Dependence of the volume per atom of GaAs (zinc blende) on biaxial strain in the (110) plane

The question is at which biaxial strain in the (110) plane the volume per atom of GaAs (zinc blende) comes to 24.3 Å³ to within 0.1 Å³. It is answered by calculations with MACE-MPA-0 in MACE. The protocol allows calculations at -2, -1, 0, +1 and +2 % and at no intermediate or further settings.

The first run is made at −2 % and gives 23.0 Å³. At this stage the result is too low, and stretching a crystal usually gives it more volume. Setting 0 % is therefore run next. It gives 23.6 Å³. Estimate (straight line through the last two runs): about +2.3 %. Next run at +2 %, nearest available. Result: 24.3 Å³. This is within the tolerance, and the search ends.

For reference, the complete set of runs is given below in the order of execution.

| strain (%) | volume per atom (Å³) |
|---|---|
| −2 | 23.0 |
| 0 | 23.6 |
| 2 | 24.3 |